The task is to find, among 12 crystals of space group Fm-3m, one whose effective electron mass is 0.547 mₑ within 0.020 mₑ. Candidates are calculated one by one with r2SCAN, using the unnamed code.

As a starting point, the band gap of each candidate is taken from earlier calculations and shown in the table.

| candidate | band gap (eV) |
|---|---|
| BaCaZr2O6 | 3.81 |
| Ba2SiGeO6 | 0.82 |
| KScTi2O6 | 1.52 |
| Cs2TeCl6 | 2.89 |
| Tl2SiF6 | 5.37 |
| Sr2ZrHfO6 | 4.11 |
| KLaSn2O6 | 2.30 |
| Sr6SnO8 | 2.91 |
| Ca2SiGeO6 | 3.00 |
| Cs3Sb | 1.28 |
| Sr2SiGeO6 | 2.09 |
| Cs2LiYCl6 | 5.46 |

In the search that follows, one guide is the trend seen earlier for crystals of space group Fm-3m: where the band gap is larger, the effective electron mass is mostly larger as well. A first calculation, for Cs3Sb, yields an effective electron mass of 0.194 mₑ. Below the target as it is, this result calls for a crystal with a larger band gap. The choice falls on Sr6SnO8, with 2.91 eV, which gives 0.396 mₑ. A straight line through the last two results puts the target at a band gap of about 4.13 eV. Of the crystals left, Sr2ZrHfO6 comes nearest, at 4.11 eV, and gives 0.506 mₑ. The result lies below the target. The next candidate therefore has a larger band gap, namely Tl2SiF6 at 5.37 eV, and gives 0.544 mₑ. Since this falls within the tolerance, the search is complete and this crystal is the answer.